## The strain along [010] under uniaxial stress at which Co3NiSi8 (C2/m) attains a prescribed transverse strain

This search seeks the strain along [010] under uniaxial stress for which the transverse strain of Co3NiSi8 (C2/m) equals -0.30 % within 0.03 %. All runs are r2SCAN calculations in VASP. Only the settings -1, -0.5, +0.5 and +1 % are available for calculation.

Run 1 is at +0.5 % and gives -0.15 %. The last result was too high. The relevant physical fact is that a crystal that is stretched in one direction usually shrinks across it. Accordingly, +1 % was chosen next. This run gave -0.29 %. This result matches the target of -0.30 % within the tolerance. The search ends here, after two runs.